Adjusting the shear strain between [11-20] and [1-100] to obtain a chosen band gap for Mg2NCl (R-3m)

This study searches for the shear strain between [11-20] and [1-100] that brings the band gap of Mg2NCl (R-3m) to 2.344 eV, to within 0.009 eV, using PBEsol calculations in Quantum ESPRESSO. Runs can be performed at 0, +1.5, +3 and +4.5 %, and at no settings in between.

Starting from 0 %, the first result is 2.406 eV. The opening run sat at one end of the available settings, and the value it produced was too high. The remaining candidates all lie on one side, so +1.5 % comes next. Its result is 2.366 eV.

A linear estimate from the last two results places the target near +2.3 %, so the next run is at +3 %, the closest available setting. It yields 2.320 eV. Both neighbouring settings, +1.5 % and +3 %, miss the tolerance, although the target of 2.344 eV lies between their results. The search therefore reports +1.5 % as the closest, with 2.366 eV. Interpolating linearly between the two results gives an estimate of about +2.2 %.